Computational search for a given maximum gap near the Fermi level in point defects in crystals that contain germanium

From a set of 13 point defects in crystals that contain germanium, a crystal with a maximum gap near the Fermi level of 0.646 eV, within 0.090 eV, is to be found by successive r2SCAN calculations with GPAW.

Values of the change in volume per atom from earlier calculations are given below for all candidates.

| candidate | crystal structure | defect | change in volume (%) |
|---|---|---|---|
| CsGeI3 | R3m | 16.7% S | −10.08 |
| Si3Ge2 | Cm | P-doped, cell of 30 atoms | −0.59 |
| SiGe5 | P3m1 | B-doped, cell of 36 atoms | −2.32 |
| Ge3Sn3N8 | C2 | Al-doped, cell of 28 atoms | 0.39 |
| Si5GeN8 | Cc | Ce-doped, cell of 28 atoms | 5.17 |
| Ge2SiN4 | P2_1/m | 6.25% O | 1.50 |
| Si4Ge | R3m | As-doped, cell of 30 atoms | −0.34 |
| ZrHfGe2O8 | I-4 | In-doped, cell of 24 atoms | 3.83 |
| SiGe3O8 | Pmmm | Sb-doped, cell of 48 atoms | 3.10 |
| Ru4Si3Ge | R3 | Ga-doped, cell of 32 atoms | −0.12 |
| GeC | P3m1 | Ga-doped, cell of 30 atoms | 0.48 |
| Si5Ge | Cmc2_1 | 25% P | −1.13 |
| Si7Ge | P-43m | P-doped, cell of 32 atoms | −1.16 |

The choice of candidates is guided by earlier results for point defects in crystals that contain germanium, in which those with a larger change in volume per atom mostly show a larger maximum gap near the Fermi level.

The first candidate, Al-doped Ge3Sn3N8, yields a maximum gap near the Fermi level of 0.932 eV. As the result is too high, P-doped Si3Ge2 is calculated next, its change in volume per atom of −0.59 % being smaller. It yields 0.660 eV. The target of 0.646 eV is thus met by this crystal, and no further candidates were examined.